The task is to find a crystal with a volume per atom of 10.923 Å³ among 14 crystals that contain germanium. A result within 0.800 Å³ counts. We run PBE in SIESTA, one candidate at a time. The mean atomic mass needs no new calculation. Here are the known values for all candidates.

```
candidate	structure	mean atomic mass (u)
LaNi2Ge2	I4/mmm	80.3
SiGeSn2O8	Cmmm	38.8
NiIrGe2	Pmn2_1	99.0
Ba4GeBr4	P-43m	104.6
Si3Ge4Sn2C	R3m	62.4
GeTe	R3m	100.1
Sr2GeTe3	P-3m1	105.1
Ge5Sn3	P3m1	89.9
CdRh2GePb2	Fmm2	134.2
Li4Cu2GeSb	P-4m2	43.7
HfNbGe2O6	P4/mmm	51.3
Si3Ge2Sn	P3m1	58.0
PtGe	Pnma	133.9
Ni2Pt2Si3Ge	Pm	83.1
```

Among crystals that contain germanium, a higher mean atomic mass mostly goes with a larger volume per atom. This guides our choice.

First up: Sr2GeTe3. We get a volume per atom of 34.409 Å³.

Above the target, so the next candidate should have a lower mean atomic mass. SiGeSn2O8, at 38.8 u, gives 10.936 Å³.

We have found the crystal we were looking for. The search is over.